Finding the biaxial strain in the (010) plane that gives Si2GeN4 (Cc) a chosen density

The question: at which biaxial strain in the (010) plane does the density of Si2GeN4 (Cc) reach 4.228 g/cm³, within 0.006 g/cm³? Calculations with PBE in GPAW 26.7.0 answer it. Only the settings -1, -0.5, 0, +0.5 and +1 % are open to us.

At 0 %, the first run yields 4.196 g/cm³. So far the value is too low. We know that stretching a crystal usually lowers its density. The search therefore moves to −1 %. The result is 4.255 g/cm³.

A linear estimate from the last two runs points to about −0.54 %. The closest setting we can use is −0.5 %. The result there is 4.225 g/cm³. The target was 4.228 g/cm³. This result lies within the tolerance, so we stop after three runs.